The biaxial strain in the (001) plane required for a target mean nearest-neighbour distance in LiAg3O2 (Ibam)

We sought the biaxial strain in the (001) plane at which the mean nearest-neighbour distance of LiAg3O2 (Ibam) reaches 2.116 Å within 0.001 Å, using PBE calculations in VASP 6.6.1. Calculations are available only at the following settings: -1, 0, +1 and +2 %.

The first setting, 0 %, gives a value of 2.098 Å.
It is known that stretching a crystal usually moves its atoms apart. As the value so far was too low, the search moved to +1 %, where the result was 2.107 Å.
The straight line through the last two points meets the target at roughly +2.0 %. We therefore ran +2 %, the nearest available setting, and obtained 2.116 Å.
This agrees with the target of 2.116 Å within the tolerance, and the search ends after three runs.